## The strain normal to the plane of Ga3AsPN (Cm) as a function of biaxial strain in the (001) plane

The aim of this series is to determine at which biaxial strain in the (001) plane the strain normal to the plane of Ga3AsPN (Cm) reaches 1.67 %, within 0.20 %. Calculations with PBEsol in VASP are used to answer this. Only the settings -2, -1, +1 and +2 % are open to calculation in the present work.

The initial run was made at -1 % and produced 0.83 %. It is established that a crystal that is stretched in a plane usually gets thinner across it. Given that the value so far is too low, the next setting to examine is -2 %, and its result is 1.69 %. The tolerance is met, and the search is accordingly closed.